Using HSE06 in VASP 6.6.1, we search for the share of Ga replaced by Al at which the lattice parameter a of AgGaS2 (I-42d) equals 8.1427 Å, give or take 0.0020 Å. Since calculations could be done at 0, 25, 50, 75 and 100 % only, the question must be answered among these values.

A first calculation at 100 % yields 8.1135 Å. Too low at the outermost setting: the remaining candidates all lie on one side. Moving to 75 %, we obtain 8.1234 Å. A linear estimate based on the last two results gives about 26 %. The closest setting available is 25 %, and there the result is 8.1417 Å. Since this is within the tolerance of the target value, the search is complete after three runs.